Sought among 9 crystals that contain selenium: an effective electron mass of 0.409 mₑ, within 0.010 mₑ. Candidates are calculated one at a time with mBJ in VASP. Prior structure relaxation: PBE+D3(BJ). From previous calculations, the candidates have the following band gaps:

```
candidate,structure,band gap (eV)
Ga2SeS,P6_3mc,2.027
Sb2SeSI2,Pmn2_1,1.851
Sb2Se3,Pnma,1.174
BiSbTeSeS,R3m,1.013
SbAsSeSI2,P2_1,1.712
BiSbTeSe2,R3m,0.689
Sn3Se2S4,Cm,1.592
As2SeSI2,Pmn2_1,1.499
Al2TeSe,R3m,1.544
```

The search is guided by earlier results for crystals that contain selenium: where the band gap is larger, the effective electron mass is mostly larger as well.

1. Starting with Ga2SeS: effective electron mass 0.557 mₑ.
2. Above the target, so a smaller band gap is tried next. Sn3Se2S4, at 1.592 eV, gives 0.428 mₑ.
3. The last two results, joined linearly, point to a band gap of about 1.528 eV. Of those left, Al2TeSe is closest (1.544 eV). Result 0.409 mₑ.

Match found after three runs: this crystal meets 0.409 mₑ within tolerance.